**Picking out a crystal of wanted shear modulus from crystals of space group Fmm2 that contain germanium**

Target: a shear modulus of 167 GPa, within 7 GPa, from a pool of 16 crystals of space group Fmm2 that contain germanium. Each run covers one candidate, using MACE-MPA-0 in MACE.

For each candidate, the volume per atom from earlier calculations is as follows.

```
candidate   volume per atom (Å³)
Si2GeSn2C3                 15.69
W5Si7Ge3                   14.01
WSiGe                      14.37
Ta10Si3Ge3                 16.16
BaCuGe3                    22.04
Mo3Si4Ge2                  14.13
Ta3Si4Ge2                  15.17
Mo10Si3Ge3                 14.59
W3Si5Ge                    13.77
Si2Ge3Sn2C                 21.42
Ta10SiGe5                  16.40
SrCuGe3                    20.76
W3Si4Ge2                   14.06
W5Si9Ge                    13.67
Si2GePb2C3                 16.59
Si2Ge3Pb2C                 22.71
```

Among crystals of space group Fmm2 that contain germanium, a larger volume per atom has mostly gone with a lower shear modulus in earlier results, and the search uses this as a guide.

A first run on Ta3Si4Ge2 yields 107 GPa.

Below target, so we choose a smaller volume per atom. W5Si9Ge (13.67 Å³) gives 194 GPa.

A straight line through the last two results puts the target at a volume per atom of about 14.14 Å³. Of the candidates left, Mo3Si4Ge2 comes nearest with 14.13 Å³, and it gives 158 GPa.

Since the result falls short, the next pick has a smaller volume per atom: W3Si5Ge at 13.77 Å³, yielding 189 GPa.

Above target, so we choose a larger volume per atom. W3Si4Ge2 (14.06 Å³) gives 171 GPa.

That matches the target of 167 GPa, and the search among crystals stops here.